**Finding the strain along [0001] under uniaxial stress that gives TeO3 (R-3c) the wanted minimum direct gap**

Using AM05 in ABINIT, we look for the strain along [0001] under uniaxial stress at which TeO3 (R-3c) reaches a minimum direct gap of 1.237 eV, allowing 0.010 eV either way. These calculations start from structures that had already been relaxed with r2SCAN. The available settings are 0, +1, +2 and +3 %, and no others can be run.

At 0 %, the first calculation gives 1.455 eV. The first run already used the setting at one end of the range, and the result came out too high. That leaves only the settings on one side, so the next run uses +2 %, which gives 1.313 eV. The last two runs, joined by a straight line, point to about +3.1 %. So we take +3 %, the closest available setting, which gives 1.233 eV. With that, the result is inside the tolerance and no further runs are needed.